Question: which of these 10 films with (11-20) faces reaches an ionisation energy of 5.8 eV, within 0.1 eV? I answer it by calculating candidates one by one with r2SCAN in VASP.

Here is the band gap of each candidate as known from earlier calculations.

| candidate | crystal structure | film | band gap (eV) |
|---|---|---|---|
| HgPbS2(11-20) | R3m | 4.1 Å | 2.18 |
| Al2In2P3N(11-20) | P3m1 | 3.8 Å | 2.38 |
| In2AsP(11-20) | R3m | 8.5 Å | 1.38 |
| Mg2SeS(11-20) | – | 8 Å, S at the surface | 3.73 |
| InBP2(11-20) | R3m | 5.4 Å | 0.24 |
| Al2GaAs3(11-20) | P3m1 | 4.0 Å | 2.17 |
| ScBN2(11-20) | P3m1 | 9.1 Å | 1.32 |
| YH2Cl(11-20) | P6/mmm | 11.4 Å | 1.72 |
| SrZn2P2(11-20) | P-3m1 | 4.0 Å | 1.86 |
| InAlN2(11-20) | R3m | 6.6 Å | 1.30 |

I choose using a trend from earlier results for films with (11-20) faces: where the band gap is larger, the ionisation energy is mostly higher as well.

My first choice is InAlN2(11-20), which gives 5.4 eV. Too low. I move to a larger band gap and choose YH2Cl(11-20) (1.72 eV), which gives 5.0 eV. The result for YH2Cl(11-20) moved away from the target, against the rule of thumb. So the band gap is not all that counts, and I continue the search. Since that falls short, I pick HgPbS2(11-20), with the larger band gap of 2.18 eV. Its result is 5.4 eV. A linear estimate from the last two results gives a band gap of about 2.64 eV. The closest remaining candidate is Al2In2P3N(11-20) (2.38 eV), which yields 5.8 eV. This crystal meets the requirement, and the search ends.